A series of HSE06@PBE calculations in GPAW was undertaken to establish the strain along [11-20] under uniaxial stress at which the minimum direct gap of Ga2SeS (P-6m2) lies within 0.01 eV of 1.92 eV. The geometries were not relaxed in the present calculations. They had been relaxed earlier with PBE+D3(BJ). The runs are restricted to -2.4, -1.6, -0.8 and 0 %, and no other settings are available.

The initial run was made at -2.4 % and produced 2.00 eV. The first run used the setting at one end of the range, and its value came out too high. That leaves only the settings on one side, so -1.6 % is tried next. It gives 1.92 eV. The search is therefore complete, having required two runs in total.